## Searching silicon-doped crystals that contain oxygen for a target maximum gap near the Fermi level

Using PBEsol in Quantum ESPRESSO, we calculate the maximum gap near the Fermi level of 10 silicon-doped crystals that contain oxygen one at a time until one lies within 0.100 eV of 0.609 eV.

For each candidate the distance to the site's neighbours is already known from previous calculations, as shown below.

| candidate | crystal structure | defect | mean distance to neighbours (Å) |
|---|---|---|---|
| GaPbBO4 | Pnma | Si-doped, cell of 28 atoms | 1.817 |
| LiNbO2 | P6_3/mmc | Si-doped, cell of 32 atoms | 2.572 |
| K3Ta3B2O12 | P-62m | Si-doped, cell of 40 atoms | 1.564 |
| Li2AlGaO4 | C2/m | Si-doped, cell of 32 atoms | 1.823 |
| GeO2 | Pbcn | Si-doped, cell of 24 atoms | 1.812 |
| HfCdAs2O8 | I-4m2 | Si-doped, cell of 36 atoms | 1.651 |
| TiP2O7 | Pa-3 | Si-doped, cell of 40 atoms | 1.615 |
| BaZrP2O8 | P-3m1 | Si-doped, cell of 36 atoms | 1.627 |
| ScInCu2O4 | P2/m | Si-doped, cell of 32 atoms | 1.823 |
| Sr2GaSbO6 | P4/mbm | Si-doped, cell of 40 atoms | 1.846 |

Earlier results for silicon-doped crystals that contain oxygen show that those with a larger distance to the site's neighbours mostly have a smaller maximum gap near the Fermi level. This guides the choice of the next candidate. The search begins with Si-doped TiP2O7, which gives 2.897 eV. The result exceeds the target. We pick a crystal with a larger distance to the site's neighbours, Si-doped Sr2GaSbO6 at 1.846 Å, and obtain 0.604 eV. This crystal is the one that was looked for, and the search ends.